Screening crystals that contain oxygen for a target band gap

We search 10 crystals that contain oxygen for a band gap of 4.3 eV, allowing 0.1 eV. The candidates are calculated one after another with PBEsol, using VASP 6.6.1. Earlier calculations give the formation energy of each candidate, as listed in the table below.

```
candidate    structure  formation energy (eV/atom)
BaCu3O4           Cmmm                     -1.1706
CaHf2SnO6       P4/mmm                     -2.9403
Ta2PdO6           Cmmm                     -2.2079
Mg2ZrTiO6       P4/mcc                     -2.8196
Ba2MgO3          P-3m1                     -2.4327
HfWO4            I-4m2                     -2.5926
TaSbO4           I-4m2                     -2.1638
Ba2Zr2Pd3O8     I4/mmm                     -1.6828
ZrHf3O8           Amm2                     -3.6169
Sr3Hf2TiO9       P-3m1                     -3.4050
```

The choice is guided by earlier results for crystals that contain oxygen, in which a higher formation energy mostly comes with a smaller band gap.

We begin with Mg2ZrTiO6. Its band gap comes out as 2.5 eV. Since the value is too low, we choose ZrHf3O8, whose formation energy is lower, at -3.6169 eV/atom. Its result is 4.3 eV. Since this result lies within the tolerance, this crystal is the one sought.